We look for the crystal among 10 crystals of space group Cmcm whose bulk modulus is 56 GPa, within 5 GPa, and calculate the bulk modulus of one candidate at a time with PET-MAD-S 1.6 in UPET 0.3.1. Earlier calculations give the volume per atom of each candidate, as the table below lists.

| candidate | volume per atom (Å³) |
|---|---|
| CsYZnTe3 | 36.59 |
| CsKCl2 | 35.87 |
| WSiGe | 14.20 |
| RbPbI3 | 44.39 |
| NaBCl4 | 23.92 |
| K4SbP2 | 32.99 |
| Ti3TaZn2Si2 | 14.90 |
| Hf3AlC | 17.23 |
| CsY2CuS4 | 24.35 |
| CsSrCl3 | 34.46 |

Earlier results indicate that, within crystals of space group Cmcm, the bulk modulus is mostly lower where the volume per atom is larger. This trend guides the selection.

The search starts with K4SbP2, whose bulk modulus comes out at 20 GPa.

The value lies below the target, and CsY2CuS4, with a smaller volume per atom of 24.35 Å³, comes next. The calculation yields 57 GPa.

This meets the target of 56 GPa, so this crystal is the one sought.